We want the strain along [001] under uniaxial stress at which Sr2ZrSnO6 (I4/m) has a volume per atom of 13.28 Å³, to within 0.01 Å³. The runs use LDA in SIESTA. The available settings are -1.6, -0.8, 0, +0.8 and +1.6 %. There are no runs at any other setting.

The first calculation, at 0 %, yields 13.19 Å³.

Current value: too low. The physics says that stretching a crystal usually gives it more volume, so the next setting is +1.6 %, and it yields 13.28 Å³.

That is close enough to 13.28 Å³, within the tolerance, so the search ends after two runs.